A search among crystals of space group Pm for a prescribed Debye temperature

For 10 crystals of space group Pm, the Debye temperature is computed candidate by candidate with PET-OMAD-S in UPET 0.3.1 until one reaches 269 K within 10 K. For guidance, the already known mean atomic mass of the candidates is tabulated below.

| candidate | mean atomic mass (u) |
|---|---|
| AlIn7N8 | 58.9 |
| InCuAgSn | 101.2 |
| TaNbSe3 | 102.2 |
| Mg6Te3Se2S | 59.9 |
| Pt3WSi4 | 110.2 |
| ZrHfPd2Si4 | 74.4 |
| SiGe4SnN8 | 39.2 |
| Sc4AlGa3N8 | 33.0 |
| TaNbW2S8 | 74.8 |
| ScNbVMo | 71.2 |

The selection is guided by earlier results for crystals of space group Pm: in these, the Debye temperature mostly falls as the mean atomic mass rises.

For Sc4AlGa3N8, the first candidate, the calculated Debye temperature is 455 K. This is above the target, so the next candidate has a higher mean atomic mass: TaNbW2S8, with a mean atomic mass of 74.8 u. It gives 385 K. Since the result is too high, the next candidate has a higher mean atomic mass. TaNbSe3, with 102.2 u, gives 275 K. This is the crystal that was sought, and the search ends.